**Crystals of space group P4/nmm that contain fluorine screened for a given band gap**

Among 13 crystals of space group P4/nmm that contain fluorine, we looked for a crystal with a band gap of 1.46 eV, within 0.06 eV. Each candidate was calculated separately with PBEsol in SIESTA 5.4.2.

For each candidate, the formation energy was available from previous calculations. These values are listed here.

```
candidate	formation energy (eV/atom)
CaAgTeF	-1.941
BaCdSbF	-1.918
BaCdPF	-1.969
In2PF	-0.810
In2SbF	-0.823
In2AsF	-0.850
SrAgTeF	-2.029
BaCdAsF	-2.001
BaGaGeF	-1.802
BaScGeF	-1.955
In2BiF	-0.825
BaAlGeF	-1.834
BaAgTeF	-2.070
```

Among crystals of space group P4/nmm that contain fluorine, earlier results indicated that the band gap was mostly smaller where the formation energy was higher. The search was guided by this.

The calculation for the first candidate, BaCdSbF, gave 0.33 eV. Because the last result was too low, BaAgTeF, with a lower formation energy of −2.070 eV/atom, was calculated next and gave 1.71 eV. Drawing a straight line through the last two results gave a formation energy of about −2.042 eV/atom for the target. We chose SrAgTeF, whose formation energy of −2.029 eV/atom was nearest among those left, and obtained 1.46 eV. This was the crystal we had been looking for, and the search ended there.